The objective was an ionisation energy of 5.15 eV, within 0.10 eV, from one of 15 films that contain magnesium. Candidates were calculated one after another in the unnamed plane-wave code with PBEsol. Values of band gap for all candidates, taken from previous calculations, were as follows.

\begin{tabular}{lrrr}
\hline
candidate & crystal structure & film & band gap (eV) \\
\hline
NaMgF3(001) & Pnma & 5.4 Å & 5.7 \\
MgZnO2(010) & Pmc2\_1 & 16.8 Å & 1.7 \\
MgSe(110) & rock salt & 11.7 Å & 1.2 \\
MgTaNbO6(001) & P-42\_1m & 9.2 Å & 1.8 \\
Li2MgZrO4(100) & I-4m2 & 4.2 Å & 3.9 \\
Mg2SnS3(10-10) & P-3m1 & 6.6 Å & 1.8 \\
MgZn2CuO4(110) & – & 8 Å, Mg at the surface & 0.5 \\
MgCdSeS(11-20) & P3m1 & 8.3 Å & 2.3 \\
MgHgS2(010) & Cm & 10.3 Å & 1.7 \\
Mg2Zn4Te3S3(010) & Cm & 12.4 Å & 1.8 \\
MgZn2CdS4(11-20) & P3m1 & 9.8 Å & 2.3 \\
Mg2C(111) & antifluorite & 18.8 Å & 0.9 \\
Mg2Zn2CdS5(11-20) & R3m & 7.9 Å & 2.5 \\
MgGeN2(11-20) & P3m1 & 16.0 Å & 0.6 \\
MgZn4O5(110) & I4/mmm & 8.5 Å & 1.1 \\
\hline
\end{tabular}

The choice was guided by earlier results for films that contain magnesium, among which a larger band gap mostly went with a higher ionisation energy. The search started with Mg2SnS3(10-10), which gave 5.70 eV. To bring the value down, a smaller band gap was needed. MgSe(110), at 1.2 eV, was calculated and returned 4.99 eV. The value was below the target. MgZnO2(010) followed, with a larger band gap of 1.7 eV, and yielded 5.16 eV. The result met the target of 5.15 eV within the tolerance, so this was the crystal being sought.